Goal: a formation energy of -0.6567 eV/atom, within 0.0500 eV/atom. Candidates: 9 crystals that contain cadmium. Method: AM05 in SIESTA 5.4.2, one candidate per run.

The table below gives the mean atomic mass of all candidates. These values are known beforehand.

| candidate | structure | mean atomic mass (u) |
|---|---|---|
| ZnCd3Te4 | Cmmm | 114.1 |
| MgZn5Cd2O8 | Pm | 44.0 |
| CdZnS2 | P3m1 | 60.5 |
| CdSnSbCl | Amm2 | 97.1 |
| CaCd2Sb2 | P-3m1 | 101.7 |
| NaCd | CsCl type | 67.7 |
| MgCd4HgSe4S2 | Cm | 87.9 |
| Cd3AsP | Cmme | 88.6 |
| Zn5Cd3O8 | Pm | 49.5 |

Earlier results for crystals that contain cadmium give a useful rule. A higher mean atomic mass mostly comes with a higher formation energy. So the mean atomic mass guides the choice.

For NaCd, the first candidate, the formation energy is 0.0184 eV/atom. Above the target. Next candidate: MgZn5Cd2O8, with a lower mean atomic mass of 44.0 u. Result: -1.5468 eV/atom. A straight line through the last two results reaches the target at a mean atomic mass near 57.5 u. The closest candidate still left is CdZnS2 (60.5 u), which gives -0.6431 eV/atom. This is the crystal we wanted. It took three runs.